Finding the share of Nb replaced by Sb at which NbS2 (R3m) reaches a given distance to the site's neighbours

At which share of Nb replaced by Sb does NbS2 (R3m) have a distance to the site's neighbours of 2.6560 Å, within 0.0070 Å? The calculations below, done with rev-vdW-DF2 in VASP 6.6.1, answer this. The setup allows runs at 0, 8.33, 14.29 and 25 % and at no other settings.

The first setting is 25 %. The result is 2.6764 Å. With the first run at the limit of the range giving a value that was too high, every remaining setting lies on one side of it. Next in line was 14.29 %, which gave 2.6600 Å. That is within the tolerance of the target, so the search ends here.